For AlSb (zinc blende), the task is to tune the strain along [001] under uniaxial stress until the volume per atom is 29.50 Å³ to within 0.03 Å³. The calculations were done with PBEsol in VASP 6.6.1. Runs are limited to -3, -1.5, 0, +1.5 and +3 %, and no other settings are available.

Starting at 0 %, the result is 29.34 Å³.

The current value is too low, and stretching a crystal usually gives it more volume. That makes +1.5 % the sensible next step. It gave 29.48 Å³. This one is inside the tolerance, which ends the search.